Selection by formation energy among crystals of space group Cmcm

The formation energy of 14 crystals of space group Cmcm is computed candidate by candidate at the PBE+U level in VASP until a value of -1.36 eV/atom within 0.09 eV/atom is obtained. The table below lists the previously known mean atomic mass of each candidate.

| candidate | mean atomic mass (u) |
|---|---|
| KNa2Mn2O4 | 29 |
| CrCu2OF4 | 34 |
| ZrMnTlF7 | 48 |
| Ca3MnOs2O9 | 47 |
| Cs3CoCuO4 | 65 |
| VCoHgO4 | 53 |
| Eu2GdVC7 | 54 |
| CaEuZn3Ge6 | 75 |
| CrPO4 | 24 |
| MnAg4AuO5 | 69 |
| RbLiCrO3 | 32 |
| Rb3FePdO4 | 54 |
| GdGa4Cu | 83 |
| GdFe6SiGe5 | 68 |

For crystals of space group Cmcm, it is known from earlier results that the formation energy is mostly higher where the mean atomic mass is higher. This relation is applied when candidates are chosen.

For GdGa4Cu, chosen as the starting candidate, the formation energy is found to be -0.38 eV/atom.

The value exceeds the target, so a candidate with a lower mean atomic mass is chosen. For Cs3CoCuO4 (65 u), -1.38 eV/atom is obtained.

This result is within the tolerance, so this crystal was identified as the one sought.